## In search of the right strain along [111] under uniaxial stress: the uniaxial stress of Si5Sn3 (P-43m)

At which strain along [111] under uniaxial stress does the uniaxial stress of Si5Sn3 (P-43m) reach 0.971 GPa, within 0.200 GPa? Calculations with MACE-MPA-0 in MACE are used to answer this question. Within this study, a crystal can be computed at -2.4, -1.2, +1.2 and +2.4 % only.

An initial run is made at +2.4 %, and it gives 1.990 GPa.

It is well established that more stretching needs more tensile stress. As the current result was too high, the setting +1.2 % was the sensible next choice, and it returned 1.008 GPa.

With this result inside the tolerance, the search is complete after two runs.